## Screening crystals that contain selenium for a chosen mean nearest-neighbour distance

In this exercise, the mean nearest-neighbour distance of 9 crystals that contain selenium is calculated candidate by candidate with rev-vdW-DF2 in VASP, until one is found at 2.2966 Å within 0.0100 Å.

We have at our disposal the mean atomic mass of each candidate, listed in the table below.

| candidate | mean atomic mass (u) |
|---|---|
| W4SeS7 (P3m1) | 86.56 |
| W3MoSe3S5 (Pm) | 87.06 |
| InSe (P6_3/mmc) | 96.90 |
| PdSeS (Pca2_1) | 72.48 |
| NbWMo2Se8 (P-6m2) | 91.70 |
| Zr4Te7Se (P3m1) | 111.42 |
| Cu2SeCl2 (Pmmm) | 55.39 |
| TiTeSe2 (Pm) | 83.35 |
| ZnHgSe2 (C2/m) | 105.98 |

Since earlier results for crystals that contain selenium show that a higher mean atomic mass mostly accompanies a larger mean nearest-neighbour distance, we let the mean atomic mass guide the choice.

Starting with ZnHgSe2, we obtain 2.5970 Å. As the result is too high, we proceed to TiTeSe2, whose mean atomic mass of 83.35 u is lower. The calculation gives 2.6036 Å. For TiTeSe2, the value moved away from the target rather than toward it. The mean atomic mass is therefore not the only factor, and the search goes on. Since the value is too high, the next candidate should have a lower mean atomic mass. We choose Cu2SeCl2 (55.39 u), which gives 2.2532 Å. The result falls short of the target. We therefore turn to PdSeS, whose mean atomic mass is higher at 72.48 u, and obtain 2.3013 Å. The value is within the tolerance of the target, and this crystal is the one sought.